Search among crystals that contain scandium for a target band gap

Calculations with PW91 in VASP are made for one candidate at a time, to find which of 11 crystals that contain scandium has a band gap of 1.536 eV within 0.200 eV. The geometries were taken from an earlier relaxation with PBEsol.

The mean atomic mass of each candidate is already known and is listed below.

| candidate | structure | mean atomic mass (u) |
|---|---|---|
| ScAlO3 | R32 | 23.99 |
| ScMn2Sb2 | P-3m1 | 79.67 |
| NaScZn4N4 | P2/m | 38.55 |
| ScSe | rock salt | 61.96 |
| Sc3GaN4 | C2/c | 32.58 |
| NaScZn4As4 | P2/m | 62.92 |
| ScZn2CuS4 | I-42m | 45.94 |
| ScAlO3 | R3c | 23.99 |
| ScAgGe2O6 | R-3 | 39.41 |
| YSc4InN6 | Pm | 38.97 |
| LaScAl2O6 | P2_1/c | 33.38 |

The choice is guided by earlier results for crystals that contain scandium, in which those with a higher mean atomic mass mostly have a smaller band gap.

The first candidate is ScAgGe2O6, for which a band gap of 1.891 eV is obtained.

Too high a value is obtained, so the search moves to a higher mean atomic mass. For ScZn2CuS4, with 45.94 u, the result is 1.610 eV.

This crystal is therefore the one sought, and the search is ended.